We search for the share of Nb replaced by V that brings the lattice parameter c of TaNb5N6 (P-62m) to 5.25 Å within 0.02 Å, using PBEsol in VASP. We can run calculations only at 0, 20, 60, 80 and 100 %.

The first run, at 60 %, gives 5.33 Å. The value exceeds the target. A single run gives no direction, so we try 0 % next and get 5.52 Å. A linear estimate from the last two results points to roughly 85 %, so the next run goes to 80 %, the closest available setting, and returns 5.26 Å. That result meets the tolerance, and the search ends after three runs.